## Screening films with (11-20) faces by net spin moment per atom

The net spin moment per atom should be 1.566 μB, within 0.060 μB. Candidates: 14 films with (11-20) faces, calculated in turn with PBEsol in VASP 6.6.1. Each candidate's mean nearest-neighbour distance is already known from earlier calculations, as listed below.

```
candidate       crystal structure   film  mean nearest-neighbour distance (Å)
MnAsO3(11-20)                 R3m  5.5 Å                               1.8267
CoPdO2(11-20)                R-3m  8.4 Å                               1.8823
FeMo2(11-20)            CdI2 type  8.7 Å                               2.5756
NbVN2(11-20)                P-6m2  5.7 Å                               1.9657
Cr2SbTe(11-20)              P-6m2  4.0 Å                               2.6515
TiN(11-20)                WC type  5.7 Å                               1.9848
CoNiPt(11-20)                P3m1  3.9 Å                               2.3811
CrCdSe2(11-20)                R3m  6.2 Å                               2.4754
MnZnTe2(11-20)                R3m  8.7 Å                               2.6131
AlCoNi(11-20)                P3m1  3.9 Å                               2.3568
MnCrTe2(11-20)              P-3m1  6.1 Å                               2.6621
V2Te2S(11-20)               P-6m2  7.5 Å                               2.4101
CrAgS2(11-20)                 R3m  5.2 Å                               2.3146
MnSiSb2(11-20)               P3m1  8.1 Å                               2.5395
```

Earlier results for films with (11-20) faces show that those with a larger mean nearest-neighbour distance mostly have a larger net spin moment per atom. This guides the choice of the next candidate.

First candidate: MnZnTe2(11-20), net spin moment per atom 1.250 μB.

The result is too low. Moving to a larger mean nearest-neighbour distance, MnCrTe2(11-20) at 2.6621 Å gives 1.829 μB.

To bring the value down, Cr2SbTe(11-20) is chosen for its smaller mean nearest-neighbour distance (2.6515 Å). Result: 1.585 μB.

That is within the tolerance around the target of 1.566 μB, so this crystal is the answer. The search took three runs.